# Finding the strain along [001] under uniaxial stress at which Al2NiRh (P4/mmm) reaches a target volume per atom

At what strain along [001] under uniaxial stress is the volume per atom of Al2NiRh (P4/mmm) 12.914 Å³, to within 0.008 Å³? We find out with PBE calculations in Quantum ESPRESSO. Runs are possible only at -1.2, 0, +1.2 and +2.4 %.

We start at 0 % and get 12.871 Å³. The value so far is too low. Since stretching a crystal usually gives it more volume, the next run uses +2.4 %. It gives 12.941 Å³.

A straight line through the last two runs reaches the target near +1.5 %. The nearest available setting is +1.2 %, which gives 12.899 Å³. The target, 12.914 Å³, falls between two neighbouring settings, +1.2 % and +2.4 %. Neither result lies within the tolerance, so no setting fits. +1.2 % comes nearest with 12.899 Å³. By linear interpolation, the target corresponds to about +1.6 %.